This search looks for the strain along [110] under uniaxial stress that gives BN (zinc blende) a density of 3.447 g/cm³, within 0.007 g/cm³. Each run is a calculation with TPSS in VASP. Runs were possible at a fixed set of values, namely -2.4, -1.2, 0, +1.2 and +2.4 %.

At 0 %, the first calculation yields 3.460 g/cm³. A known effect guides the next step: stretching a crystal usually lowers its density. The value so far is too high. So the search moves to +2.4 %. That run gives 3.396 g/cm³.

The runs at 0 % and +2.4 % bracket the target. A run at +1.2 %, in between, gives 3.427 g/cm³. The search ends without a match. Settings 0 % and +1.2 % are neighbours, and the target of 3.447 g/cm³ lies between their results. Neither result is within the tolerance, though. The closer of the two is 0 %, at 3.460 g/cm³. A straight line between them would reach the target at about +0.5 %.